**Determination of the isotropic strain yielding a specified volume per atom for ZrC (rock salt)**

The question is at which isotropic strain the volume per atom of ZrC (rock salt) comes to 12.32 Å³, within 0.07 Å³. It was answered by calculations with PBEsol using the unnamed code. Results can be obtained at -3, -2.5, -2, -1.5, -1, -0.5, 0, +0.5, +1, +1.5, +2, +2.5 and +3 %, and at no other settings.

A first run was made at 0 % and gave 12.72 Å³. Because a stretched lattice has more volume per atom, a value that is too high indicates on which side the next setting should lie. Accordingly, -3 % was tried, with a result of 11.61 Å³. A linear estimate from the last two runs places the target near -1.08 %. The run was made at -1 %, the closest setting available, and gave 12.35 Å³. With this, the target was reached to within the tolerance after three runs in total.